**Reaching a set mean nearest-neighbour distance in B3AsN2 (I-4m2) by changing the strain along [100] under uniaxial stress**

For B3AsN2 (I-4m2), which strain along [100] under uniaxial stress brings the mean nearest-neighbour distance to 1.673 Å, within 0.001 Å? We calculate it with PET-MAD-S 1.6+D3(BJ), using UPET. The settings we can actually compute are -3, -2, -1 and 0 %, and no others.

Run one, at 0 %: 1.680 Å.

So far the result is too high. The physics helps here: stretching a crystal usually moves its atoms apart. Following that, we run −1 % and obtain 1.673 Å.

That is inside the tolerance. No further runs are needed.